Identifying a crystal with a required Drude plasma energy among crystals of two elements

We sought, among 15 crystals of two elements, a crystal with a Drude plasma energy of 5.88 eV, within 0.20 eV. The Drude plasma energy was calculated for one candidate at a time with PBE in GPAW 26.7.0. The Fermi velocity of each candidate, as known from earlier calculations, is listed in the table below.

```
candidate	structure	mean Fermi velocity (×10⁵ m/s)
LuGa3	Cu3Au type	8.05
LuAu	CsCl type	7.24
Fe3Pd	Cu3Au type	3.03
Al3Ni	I4/mmm	6.76
Hf2Zn	I4/mmm	3.89
Ni3Ge	Cu3Au type	1.59
TaB2	P6/mmm	8.59
InSe	rock salt	8.15
NbC	rock salt	8.03
AuPd3	Cu3Au type	2.87
YB2	P6/mmm	6.04
Pt2Si	I4/mmm	10.42
InTe	rock salt	9.35
NbCu	NiAs type	2.62
BePd	CsCl type	5.98
```

Earlier results for crystals of two elements show that those with a higher Fermi velocity mostly have a higher Drude plasma energy, and this trend was used to guide the choice of candidates. We began with InSe, obtaining a Drude plasma energy of 6.42 eV. Since the result is too high, a candidate with a lower Fermi velocity was selected, namely LuAu (7.24 ×10⁵ m/s), which gives 5.79 eV. This is the crystal sought, identified after two runs.